Finding the biaxial strain in the (001) plane that gives GeN2 (Pa-3) a chosen volume per atom

At which biaxial strain in the (001) plane does the volume per atom of GeN2 (Pa-3) reach 8.589 Å³, within 0.010 Å³? This section answers the question with r2SCAN+D3(BJ) calculations in the unnamed code. You may choose only among 0, +0.5, +1 and +1.5 %, since no other settings can be run.

At 0 %, the first run gives a value of 8.455 Å³.

At this point the value is too low. It is known that stretching a crystal usually gives it more volume, so the search moves to +1 %. The result there is 8.585 Å³.

This meets the tolerance, and the search finishes.